We searched 10 crystals that contain gallium for one with a formation energy of -2.307 eV/atom, within 0.100 eV/atom, calculating the formation energy of each candidate in turn with PBE in SIESTA. Before the search began, we collected the volume per atom of each candidate from earlier calculations, as shown in the table.

| candidate | structure | volume per atom (Å³) |
|---|---|---|
| AlGaSbN | P-6m2 | 21.76 |
| GaInO3 | R3c | 11.67 |
| LaGaO3 | Imma | 12.31 |
| Al2Ga2As3N | R3m | 21.07 |
| GaInAs2 | R-3m | 22.19 |
| LiZr2GaO6 | P4/mmm | 14.08 |
| LaYGa2O6 | P4/mmm | 11.77 |
| Y2Sc2GaN5 | C2/m | 12.73 |
| MgAlGaO4 | R3m | 10.78 |
| GaInSbAs | Cm | 30.29 |

Previous results for crystals that contain gallium pointed to a higher formation energy in those with a larger volume per atom, and this served as the guide for the search.

1. The first candidate was AlGaSbN, whose formation energy came out at 0.681 eV/atom.
2. With the result too high, we chose GaInO3, whose volume per atom of 11.67 Å³ was smaller. Its calculation gave -1.654 eV/atom.
3. Since the value was too high, the next candidate had a smaller volume per atom. This was MgAlGaO4, with a volume per atom of 10.78 Å³, and it gave -2.359 eV/atom.

That result matched -2.307 eV/atom within the tolerance, so the search stopped after three runs.